## Finding the thickness of a film with (110) faces that gives SiO2 (I-42d) a set band gap

At which thickness of a film with (110) faces does the band gap of SiO2 (I-42d) come to 6.346 eV, within 0.006 eV? We find out with PBE0@PBE in GPAW 26.7.0. Before these calculations we relax all structures with PBE. We restrict the search to the settings we can compute, which are 7.1, 8.9, 10.7 and 12.5 Å.

At 7.1 Å the calculation gives 6.223 eV. With the first run placed at the extreme end of the range and its result too low, the search could only move in one direction. 10.7 Å was therefore tried next, giving 6.316 eV. One step more in the same direction: 12.5 Å. The result is 6.344 eV. That is close enough to 6.346 eV, and we stop here after three runs.